## Search over biaxial strain in the (111) plane for a chosen band gap of InP (zinc blende)

I want to know at which biaxial strain in the (111) plane the band gap of InP (zinc blende) reaches 0.53 eV, within 0.01 eV. I answer this with PBE calculations in GPAW. The available runs cover -1.5, -0.75, 0, +0.75 and +1.5 % and nothing in between.

Starting at 0 %, I obtain 0.47 eV.

The value is too low. With a single run I cannot tell the direction, so I make a second run at −1.5 %, which gives 0.53 eV. That is within the tolerance, so I ended the search here after two runs.